Locating a crystal with a given mean nearest-neighbour distance among crystals that contain gallium

Among 10 crystals that contain gallium, which one has a mean nearest-neighbour distance of 2.5916 Å, to within 0.0300 Å? Each candidate is calculated in turn with PBE+D4, using CP2K 2026.2.

For every candidate, the mean atomic mass is already known and is given in the following table.

| candidate | structure | mean atomic mass (u) |
|---|---|---|
| GaInSbN | Pm | 80 |
| GaInSbP | Pm | 84 |
| GaBPN | P3m1 | 31 |
| GaTlSeS | P3m1 | 96 |
| Al2GaAs3 | P3m1 | 58 |
| Al2GaAs3 | Imm2 | 58 |
| Ga3SbAs2 | P3m1 | 80 |
| GaAlN2 | P-4m2 | 31 |
| Al3Ga2InP6 | Cm | 43 |
| GaInSbAs | Pm | 95 |

In earlier results for crystals that contain gallium, crystals with a higher mean atomic mass have usually had a larger mean nearest-neighbour distance. The search makes use of this trend. We start with GaAlN2. Its mean nearest-neighbour distance is calculated to be 1.9067 Å. The result is below the target, so we move to a crystal with a higher mean atomic mass. We choose GaInSbAs (95 u), which gives 2.5842 Å. The target of 2.5916 Å is met within the tolerance, so this is the crystal we wanted.